We want the share of Si replaced by Ge at which WSi2 (I4/mmm) has a lattice parameter c of 8.13 Å. A tolerance of 0.02 Å is allowed. The runs use PBEsol in the unnamed plane-wave code. The setting is limited to a fixed set. It can take 0, 12.5, 62.5, 87.5 and 100 %, and nothing in between.

We start at 100 %. The result is 8.19 Å. The first run used the setting at one end of the range, and its value came out too high. Only settings on one side remain, so 87.5 % is next. It gives 8.14 Å. This meets the target of 8.13 Å. The search took two runs.